In this exercise, the band gap of 11 crystals that contain zinc is calculated one at a time with PBEsol in GPAW until one comes within 0.10 eV of 0.94 eV. For each candidate, the formation energy was obtained in earlier calculations. The values are collected here.

| candidate | structure | formation energy (eV/atom) |
|---|---|---|
| Zn4CuAs3 | P-6m2 | 0.12 |
| Mg2ZnHgS4 | Cm | −0.96 |
| Nb4Zn3Al6Si3 | Pmm2 | −0.36 |
| ZnCdC2O6 | R32 | −1.44 |
| MgZn2CdSe3S | Cm | −0.81 |
| CaZnAg | C2/m | −0.29 |
| Mg3ZnO4 | C2/m | −2.42 |
| Nb4Zn3In6Si3 | Pmm2 | −0.07 |
| ZnIn2Se4 | I-42m | −0.56 |
| Ti3Zn | Pmm2 | −0.04 |
| Zn4Se3S | P3m1 | −0.70 |

The choice is guided by earlier results for crystals that contain zinc, where a smaller band gap is mostly found together with a higher formation energy.

The first candidate is Zn4Se3S, with a band gap of 1.35 eV. Since the result is too high, we pick a crystal with a higher formation energy, namely Nb4Zn3Al6Si3 (−0.36 eV/atom), and get 0.00 eV. Taking a straight line through the last two points, the target falls at a formation energy of about −0.60 eV/atom. Nearest among the rest is ZnIn2Se4 at −0.56 eV/atom, giving 0.81 eV. After three runs, the search stops without a match. The results so far and the rule behind the search say that the wanted crystal should have a formation energy between −0.70 eV/atom and −0.56 eV/atom. None of the untried candidates falls in that range. The closest result was that of ZnIn2Se4, with 0.81 eV.